This part looks for the biaxial strain in the (0001) plane that gives SiC (P6_3mc) a density of 3.21 g/cm³, within 0.01 g/cm³. All runs use PBE in GPAW. The workflow supports runs at -2.4, -1.6, -0.8 and 0 % and at no other settings.

At -2.4 %, the first run gives 3.30 g/cm³. With the value too high at this point, the physics helps: stretching a crystal usually lowers its density. Following that, the next setting is -1.6 %, which gave 3.25 g/cm³.

The linear estimate from the last two runs is about -0.96 %. The nearest setting we can use is -0.8 %, and it gives 3.20 g/cm³. That is inside the tolerance for a target of 3.21 g/cm³, so we stop after three runs.

To keep things easy to follow, all runs are collected below in the order they were done.

| strain (%) | density (g/cm³) |
|---|---|
| -2.4 | 3.30 |
| -1.6 | 3.25 |
| -0.8 | 3.20 |